**Search among crystals that contain lanthanum for a target mean nearest-neighbour distance**

Target: a mean nearest-neighbour distance of 2.8680 Å (within 0.0400 Å) among 12 crystals that contain lanthanum. Candidates are calculated one at a time with vdW-DF-C09 using SIESTA.

For every candidate the mean atomic mass is available beforehand:

| candidate | structure | mean atomic mass (u) |
|---|---|---|
| La2Mg3Cd5 | Amm2 | 91 |
| Ba3LaTaAl3O12 | Amm2 | 50 |
| LaTaO4 | P2/c | 64 |
| La4Bi3 | I-43d | 169 |
| Ca3LaTaAl3O12 | Amm2 | 36 |
| LaBiO3 | R3c | 79 |
| LaLuAl2O6 | R3 | 46 |
| La2MoO6 | P-31m | 52 |
| Na2La2SbCl5 | I4/mmm | 62 |
| Ba2LaTaO6 | R-3 | 69 |
| Sr3LaTaAl3O12 | Amm2 | 43 |
| LaAl2Ge2 | P-3m1 | 68 |

The candidates are crystals that contain lanthanum. Earlier results for crystals that contain lanthanum indicate that a higher mean atomic mass mostly comes with a larger mean nearest-neighbour distance, and this guides which candidate is tried. First candidate: LaLuAl2O6, giving 1.9811 Å. Too low: the search moves to a higher mean atomic mass, choosing La2Mg3Cd5 (91 u). The result is 2.8891 Å. This crystal is the one that was looked for. No further candidates are checked.